Which of 13 crystals that contain lithium has a refractive index of 2.41 (tolerance 0.03)? Candidates are evaluated sequentially with LDA in Quantum ESPRESSO 7.5. Input structures were relaxed with PBEsol in a separate step.

The band gap of the candidates, known from previous calculations, is listed below.

```
candidate,structure,band gap (eV)
LiAlO2,P4_12_12,4.63
CsRbLiInCl6,F-43m,2.71
LiNbO3,R3c,3.46
LiBO2,I-42d,7.03
Cs2LiLaCl6,Fm-3m,4.82
LiAlO2,R-3m,6.41
Li9P2N,R-3m,0.94
LiH,rock salt,2.59
Li3N,P6/mmm,1.13
LiCl,rock salt,6.21
Li9PN2,R-3m,0.97
LiO,P6_3/mmc,2.12
LiBr,wurtzite,4.63
```

Among crystals that contain lithium, previous calculations indicate that those with a larger band gap mostly have a lower refractive index, which is used to select the next candidate. Starting with LiH, the refractive index is 2.21. The value falls short of the target. Li3N, whose band gap is smaller at 1.13 eV, is calculated next. It gives 2.40. With this result, the crystal matching the target of 2.41 is found.